Finding a wanted effective electron mass among crystals of four elements

Which of 14 crystals of four elements has an effective electron mass of 0.271 mₑ, within 0.020 mₑ? To answer this, the effective electron mass is computed with PBE, using SIESTA, for one candidate at a time. The atomic positions and cell shapes were optimized in advance with another method, PBEsol.

Earlier calculations give the minimum direct gap of each candidate, as listed in the following table.

| candidate | minimum direct gap (eV) |
|---|---|
| LuAl2BO6 (R32) | 3.6 |
| ScGa2InO6 (P-3m1) | 2.4 |
| YSc2Ga3N6 (Cm) | 1.1 |
| NaLiAl2O4 (C2/m) | 5.7 |
| MgCdSn2O6 (R3) | 1.8 |
| SrTi2PbO6 (I-42m) | 2.0 |
| Mg2SiGeN4 (Pc) | 3.7 |
| Zn2Cd5Se6S (R3m) | 0.8 |
| Zn3Cd2SeS4 (R3m) | 1.6 |
| Y2HfSiO7 (Cm) | 4.9 |
| RbTiCuN2 (P-4m2) | 1.3 |
| ZrHfGe2O8 (Amm2) | 1.0 |
| Ca2ZrSnO6 (Amm2) | 3.3 |
| BaSrHf2O6 (I-42m) | 3.9 |

Earlier results for crystals of four elements show that those with a larger minimum direct gap mostly have a larger effective electron mass. This guides the choice of candidates.

The calculation for Y2HfSiO7, the first candidate, gives 0.485 mₑ.

Since the result is above the target, a crystal with a smaller minimum direct gap is chosen next. This is ScGa2InO6, whose minimum direct gap is 2.4 eV, and its result is 0.301 mₑ.

A straight line fitted to the previous two results reaches the target at a minimum direct gap of about 2.0 eV. Of those not yet calculated, SrTi2PbO6 (2.0 eV) comes nearest and yields 0.617 mₑ.

The calculation for SrTi2PbO6 does not follow the expected trend and takes the result further from the target. This indicates that more than the minimum direct gap is involved, and the search carries on. Because the last result is too high, the search moves to a crystal with a smaller minimum direct gap, namely Zn2Cd5Se6S (0.8 eV). The result is 0.086 mₑ.

A straight line through the last two results places the target at a minimum direct gap of about 1.2 eV. Of the remaining candidates, YSc2Ga3N6 comes nearest, with 1.1 eV, and it gives 0.436 mₑ.

The last two results, joined by a straight line, indicate a minimum direct gap of about 1.0 eV. The next candidate is therefore ZrHfGe2O8, whose minimum direct gap of 1.0 eV is closest, and the calculation gives 0.257 mₑ.

This is close enough to the target of 0.271 mₑ, and the search among the crystals ends here.